The target is a mean nearest-neighbour distance of 2.0020 Å for Li2TaNbO6 (R-3), with an accepted deviation of 0.0010 Å. The required biaxial strain in the (0001) plane is found from a series of SevenNet-l3i5 calculations in SevenNet 0.13.0. Runs are possible at the following settings only: -1, 0, +1 and +2 %.

Starting at 0 %, the first result is 2.0090 Å. The next setting is -1 %, since the value so far is too high and stretching a crystal usually moves its atoms apart. The run with -1 % returns 2.0019 Å. The search therefore ends, the target of 2.0020 Å having been reached within the tolerance after two runs.